At which biaxial strain in the (111) plane does the Debye temperature of BN (zinc blende) reach 1925.51 K, within 3.00 K? Calculations with PBEsol in Quantum ESPRESSO answer this. Only the settings -1, -0.5, 0, +0.5 and +1 % are available for runs.

A first run at -0.5 % yields 1918.97 K. To find the direction from a result that is too low, a second run is made at -1 %, giving 1931.94 K. The target 1925.51 K lies between the results for the neighbouring settings -1 % and -0.5 %, but neither is within the tolerance. The closest is -1 %, with 1931.94 K. A straight line between the two results reaches the target at about -0.75 %.